**Screening crystals that contain copper by volume per atom**

Which of 11 crystals that contain copper has a volume per atom of 11.39 Å³, to within 0.07 Å³? The volume per atom is calculated with MEAM in LAMMPS 22 Jul 2025, one candidate at a time.

Below are the candidates and their already known mean atomic mass.

| candidate | structure | mean atomic mass (u) |
|---|---|---|
| CuPt | C2 | 129.31 |
| CoCu2 | P-3m1 | 62.01 |
| NiCu3 | Cu3Au type | 62.33 |
| Ni3Cu4 | C2/m | 61.47 |
| Cu2Pt | P2_1/m | 107.39 |
| NiCu | Cmmm | 61.12 |
| CoCu3 | R-3m | 62.39 |
| Cu5Pt | P2/m | 85.47 |
| CoCu3 | P4/mmm | 62.39 |
| NiCu5 | C2/m | 62.74 |
| Ni2Cu5 | C2/m | 62.16 |

Earlier results for crystals that contain copper show that those with a higher mean atomic mass mostly have a larger volume per atom. This guides the choice here, though the rule is drawn from crystals that contain copper only. First candidate: CuPt. It gives 13.63 Å³. Too high. The next candidate should have a lower mean atomic mass, so NiCu (61.12 u) is tried. It gives 11.39 Å³. That result meets the target of 11.39 Å³, and the search stops after two runs.